# A wanted effective hole mass among crystals that contain indium

Question: which of 11 crystals that contain indium reaches an effective hole mass of 0.30 mₑ, within 0.01 mₑ? I answer it one calculation at a time, with LDA in GPAW 26.7.0. All structures had been relaxed with PBE+D3(BJ) first. Earlier calculations give the band gap of each candidate:

| candidate | band gap (eV) |
|---|---|
| GaInS2 (P3m1) | 0.7 |
| In2SeS (P-3m1) | 0.4 |
| Ga3InSe4 (Cm) | 0.4 |
| In2SbI (P6_3mc) | 0.4 |
| AlGaIn4Se3S3 (Cm) | 1.2 |
| AlGa4In3S8 (P3m1) | 1.0 |
| Ga6In2Se5S3 (P3m1) | 0.6 |
| In2SeS (C2/m) | 0.4 |
| Ga3InSe4 (Pm) | 0.3 |
| AlGa2InSe4 (P3m1) | 0.7 |
| AlGa2In3Se6 (Cm) | 0.8 |

For crystals that contain indium, I know from earlier results that the effective hole mass is mostly larger when the band gap is larger. I pick candidates accordingly. I start with Ga3InSe4 (Pm). Its effective hole mass comes out at 0.12 mₑ. That is below the target. Next is AlGa2In3Se6, with a larger band gap of 0.8 eV. Result: 0.28 mₑ. A linear estimate gives a band gap of about 0.9 eV. Among the remaining candidates, AlGa4In3S8 is closest with 1.0 eV. It gives 0.34 mₑ. I found no match. From the results so far and the rule behind the search, the crystal I want should have a band gap between 0.8 eV and 1.0 eV, but none of the untried candidates falls in that range. The closest was AlGa2In3Se6, at 0.28 mₑ.